**Setting the minimum direct gap of LiGaS2 (Pna2_1) by thickness of a film with (010) faces**

The goal is the thickness of a film with (010) faces at which LiGaS2 (Pna2_1) has a minimum direct gap of 3.18 eV, to within 0.02 eV. Each run uses PBEsol in VASP 6.6.1. The choice of setting is limited to 3.9, 7.9, 11.8 and 15.8 Å.

We start at 15.8 Å and get 2.88 eV. The result is too low, and the first run sat at the edge of the range. So only one direction is left. Running 11.8 Å gives 2.89 eV.

The value moved toward the target but did not reach it. A run further on, at 3.9 Å, gives 3.19 eV. The target is 3.18 eV, and this result lies within the tolerance. We stop here.